### Crystals that contain cadmium: a search on mean nearest-neighbour distance

Question: which of 9 crystals that contain cadmium has a mean nearest-neighbour distance of 2.85 Å, within 0.05 Å? We calculate the mean nearest-neighbour distance one candidate at a time, using PET-OMat-S in UPET 0.3.1. Each candidate comes with a known mean atomic mass, shown here.

| candidate | mean atomic mass (u) |
|---|---|
| Mg2ZnCdO4 (Pm) | 36.30 |
| Na2CdPb (F-43m) | 91.40 |
| ErYZnCd (F-43m) | 108.49 |
| MgZnCd2Co2O6 (Cm) | 44.03 |
| Mg2CdS3 (Cmc2_1) | 42.87 |
| GaCdGeH (P3m1) | 63.94 |
| Cs2CdPbCl6 (P4/mmm) | 79.81 |
| CaZnCd2F8 (Immm) | 40.19 |
| CdGeSn4Se3S3 (P2/m) | 82.75 |

We pick candidates using earlier results for crystals that contain cadmium. In that group, mean atomic masses and mean nearest-neighbour distances mostly rise together.

Candidate 1 is MgZnCd2Co2O6. It gives 2.03 Å.

The result is below the target. The next candidate should have a higher mean atomic mass. We take CdGeSn4Se3S3, whose mean atomic mass is 82.75 u, and get 2.86 Å.

This is the crystal the search was after. It took two runs to find it.